At which strain along [111] under uniaxial stress does the band gap of GeC (zinc blende) reach 2.89 eV, to within 0.02 eV? We answer this with GFN1-xTB calculations in tblite. The set of possible settings is limited to 0, +1.2, +2.4 and +3.6 %.

At +3.6 %, the first result is 2.53 eV. Starting from an extreme setting gave a value that is too low. That leaves settings on one side only, and the next run, with +1.2 %, gives 2.89 eV. The result lies within the tolerance, and the search is done after two runs.